Tuning the mean nearest-neighbour distance of Ge11Pb5 (P3m1) by biaxial strain in the (0001) plane

This entry determines, by r2SCAN calculations in VASP, the biaxial strain in the (0001) plane at which Ge11Pb5 (P3m1) attains a mean nearest-neighbour distance of 2.619 Å within 0.002 Å. Only the settings 0, +1, +2 and +3 % are open to calculation.

Beginning with 0 %, I get 2.585 Å. I next try +2 %, because the current value is too low and stretching a crystal usually moves its atoms apart. The run gives 2.608 Å.

On a straight line through the last two runs the target lies at about +3.0 %, so I go to +3 %, the nearest setting on offer. It gives 2.620 Å. This meets the target of 2.619 Å within the tolerance, so no further run is needed.